### Matching a wanted band gap within a set of crystals of space group P6_3/mmc that contain oxygen

Which of 14 crystals of space group P6_3/mmc that contain oxygen has a band gap of 2.719 eV, within 0.100 eV? The band gap is calculated for one candidate at a time with PBEsol in GPAW 26.7.0. Prior to these calculations, all structures were relaxed using PBE. The table below gives the known mean atomic mass for every candidate.

```
candidate  mean atomic mass (u)
CuScO2                       35
ScBiO3                       60
LuGaO3                       59
ScGaO3                       33
Na2O                         21
SrTiO3                       37
InCoO3                       44
YAgO2                        57
SiO2                         20
InNiO3                       44
NaLiO                        15
ScZn4InO7                    41
GaAuO2                       75
InFeO3                       44
```

The selection is guided by a trend seen in earlier results for crystals of space group P6_3/mmc that contain oxygen: those with a higher mean atomic mass tend to have a smaller band gap. Calculation begins with GaAuO2, which gives 0.000 eV. The result is too low, so a crystal with a lower mean atomic mass is taken next: InCoO3, with a mean atomic mass of 44 u. It gives 0.000 eV. The value lies below the target. Moving to a lower mean atomic mass, the next choice is NaLiO (mean atomic mass: 15 u), with the result 2.742 eV. This crystal therefore meets the requirement, and the search concludes after three runs.